### A target Young's modulus among crystals that contain bromine

We search 11 crystals that contain bromine for a Young's modulus of 8.01 GPa, within 1.00 GPa, calculating one candidate after another with r2SCAN in VASP 6.6.1.

For each candidate, the formation energy is already known from earlier calculations, as listed here.

```
candidate          structure  formation energy (eV/atom)
Th2BrN2Cl               P4mm                       -2.39
Li4IBr3                Pm-3m                       -1.74
AgBr             zinc blende                       -0.51
CsSnBr3     cubic perovskite                       -1.47
CsGeBr3     cubic perovskite                       -1.34
Mg4AsBr4Cl               P-6                       -1.49
KBr                rock salt                       -2.08
RbPbBr3     cubic perovskite                       -1.53
HfTiBr6                Fm-3m                       -1.47
Sr3AsBr3               Pm-3m                       -2.19
SrCa2AsBr3            P4/mmm                       -2.13
```

The choice follows a trend seen for crystals that contain bromine. Earlier results show that a higher formation energy mostly comes with a lower Young's modulus.

First up is Li4IBr3, which gives 36.04 GPa. Above the target, so a higher formation energy is next: CsSnBr3 with -1.47 eV/atom. Result: 25.82 GPa. Too high, which points to a higher formation energy. CsGeBr3, at -1.34 eV/atom, gives 37.84 GPa. CsGeBr3 went the wrong way despite its formation energy. So formation energy alone does not decide it, and the search goes on. Since that is too high, we choose AgBr, with a higher formation energy of -0.51 eV/atom, and obtain 8.12 GPa. The search stops with this crystal, since it is the one we were looking for.